Among 8 crystals of space group P4/mmm that contain oxygen, we searched for one with an effective electron mass of 0.29 mₑ to within 0.01 mₑ. Each candidate was calculated in turn with MS2 as implemented in VASP. All structures were first relaxed with PBEsol, a method other than the one used here. The table below lists the minimum direct gap of each candidate, taken from earlier calculations.

```
candidate  minimum direct gap (eV)
BaCaHf2O6                      4.2
Sr2TiPbO6                      2.0
BaHf2PbO6                      3.8
Mg2HfTiO6                      1.4
BaSrZr2O6                      3.9
Ba2HfTiO6                      2.8
HfTiPb2O6                      2.3
Sr2HfTiO6                      2.9
```

The search is guided by a trend seen in earlier results for crystals of space group P4/mmm that contain oxygen. In these, a larger minimum direct gap is mostly accompanied by a larger effective electron mass. The first calculation, for Ba2HfTiO6, gave 0.64 mₑ. Since the value was above the target, we chose a crystal with a smaller minimum direct gap. The choice was Sr2TiPbO6, at 2.0 eV, which gave 0.31 mₑ. The last result exceeded the target. We therefore moved to a smaller minimum direct gap and calculated Mg2HfTiO6 (1.4 eV), obtaining 0.28 mₑ. It is therefore the crystal that was looked for. The search required three runs.